A worked search through crystals of space group P3m1 for a given minimum direct gap

The question is which of 15 crystals of space group P3m1 has a minimum direct gap of 2.570 eV, within 0.100 eV. It is answered by calculating the minimum direct gap of the candidates one by one, with r2SCAN in GPAW. Before these calculations, the crystal structures had been relaxed with PBEsol.

The table below gives the known mean atomic mass of all candidates.

| candidate | mean atomic mass (u) |
|---|---|
| Ga2InP3 | 57.9 |
| SiC | 20.0 |
| Cd3Se2S | 87.9 |
| MgZn2CdO4 | 41.4 |
| MgZn2TeS2 | 57.8 |
| Zn3BeS4 | 41.7 |
| ScAlGaN3 | 30.6 |
| YScO3 | 36.4 |
| Al2SbAs | 62.7 |
| LuScO3 | 53.6 |
| CsTiTlBr6 | 96.1 |
| AlGa2As2P | 57.9 |
| Al2Ga3InAs6 | 69.0 |
| Mg3Zn2CdTe6 | 90.1 |
| YScGaN3 | 40.9 |

For crystals of space group P3m1, the mean atomic mass and the minimum direct gap have mostly moved in opposite directions in earlier results: a higher mean atomic mass went with a smaller minimum direct gap. The next candidate is chosen on this basis. First, MgZn2TeS2 is calculated, and a value of 1.011 eV is found. This result is too low, so a crystal with a lower mean atomic mass is chosen next: ScAlGaN3, whose mean atomic mass is 30.6 u. It gives 2.527 eV. Since the result is close enough to the target, 2.570 eV, this crystal is taken as the answer.